Our question is which of 9 crystals that contain palladium has a longitudinal speed of sound equal to 4.81 km/s, within a tolerance of 0.02 km/s. We answer it by calculating one candidate at a time, with EAM in LAMMPS. For each candidate, the mean nearest-neighbour distance is known from earlier calculations and is shown below.

| candidate | structure | mean nearest-neighbour distance (Å) |
|---|---|---|
| FeCoPd | I4mm | 2.5310 |
| Co5Pd | P-3m1 | 2.5066 |
| NiPd | Pmmn | 2.5698 |
| CoPd5 | C2/m | 2.6977 |
| Pd2Pt3 | C2/m | 2.7439 |
| FeNi6Pd | P4/mmm | 2.5040 |
| AlPd7 | I4/mmm | 2.7504 |
| CoNiPdPt | P2/m | 2.6124 |
| Co3Ni2Pd3 | Pmm2 | 2.5814 |

It helps to know a trend seen in earlier results for crystals that contain palladium: a larger mean nearest-neighbour distance usually comes with a lower longitudinal speed of sound. We rely on this trend when picking candidates. Our starting candidate is CoNiPdPt, whose longitudinal speed of sound is found to be 4.64 km/s. Because this is too low, the next run is for FeCoPd, a crystal with a smaller mean nearest-neighbour distance (2.5310 Å). It yields 4.82 km/s. With this result we have found the crystal we were looking for, and no further candidates need to be examined.